Finding the share of Li replaced by K at which LiBr (rock salt) has a given transverse speed of sound

We want the transverse speed of sound of LiBr (rock salt) to be 1.97 km/s, within 0.03 km/s. The question is which share of Li replaced by K gives this. Calculations with PBEsol in Quantum ESPRESSO 7.5 answer it. The allowed settings are 0, 25, 50, 75 and 100 %. We cannot run a calculation at any other setting.

The first run is at 50 %. It gives 1.88 km/s. The value is below the target. We do not yet know the direction. A second run at 75 % gives 1.78 km/s. A straight line through the last two runs reaches the target at about 27 %. The nearest setting available is 25 %. It gives 2.03 km/s. No setting meets the tolerance. The target 1.97 km/s falls between the results for 25 % and 50 %, which are neighbouring settings. The closer of the two is 25 %. It gives 2.03 km/s. A linear estimate puts the target at about 35 %.

Here are the runs from this exercise, listed in the order they were made.

```
share replaced (%)  transverse speed of sound (km/s)
50                                              1.88
75                                              1.78
25                                              2.03
```